Among 10 crystals of three elements, the search looks for a minimum direct gap of 4.52 eV, within 0.09 eV. Each candidate is calculated in turn with r2SCAN+rVV10 in VASP.

Earlier calculations give the following formation energy for the candidates.

```
candidate,formation energy (eV/atom)
HfSnO3 (R-3),-2.8469
AlBN2 (Pmma),-1.0015
Ga2Ge2O5 (P-3m1),-1.3092
Sn8TeSe7 (Cm),-0.4406
Sn2CO2 (I-4m2),-0.6140
Na2Mg3Te4 (P-43m),-0.9756
LiAlTe2 (P3m1),-0.6984
CsReO4 (I4_1/amd),-1.9887
GaBN2 (Pmma),-0.5790
TaFeSb (half-Heusler),-0.2010
```

Among crystals of three elements, a higher formation energy has mostly gone with a smaller minimum direct gap in earlier results, and the choice follows this.

The first candidate is AlBN2. Its minimum direct gap comes out at 3.11 eV. Too low. Next comes CsReO4, with a lower formation energy of -1.9887 eV/atom, giving 4.56 eV. That matches the target of 4.52 eV, so this is the crystal sought. The search ends after two runs.